Among 14 crystals of space group P2/m, we look for a Young's modulus of 121.0 GPa. A deviation of up to 10.0 GPa is accepted. Candidates are calculated one by one with SevenNet-0, using SevenNet.

From earlier calculations, the volume per atom of each candidate is known:

```
candidate	volume per atom (Å³)
HfTiO	13.7
Y4P3F3	22.2
Co3PdIr	12.6
TiTa7	18.2
Cu3AuSn4	20.4
ScInO3	12.3
Ni3Ag3Au2Sn4	18.0
ZrW2MoN4	10.6
MnFeNiPt	12.1
NbW2Mo	16.6
WMo7N8	10.2
Zr2HfN3	12.1
YScAl2N4	10.9
Mg3ZnO4	9.8
```

For crystals of space group P2/m, a larger volume per atom mostly means a lower Young's modulus. We use this to choose the next candidate.

1. The search begins with YScAl2N4, which gives 226.6 GPa.
2. Above the target. Next candidate: NbW2Mo, with a larger volume per atom of 16.6 Å³. Result: 118.6 GPa.

So the search ends with this crystal, close enough to 121.0 GPa.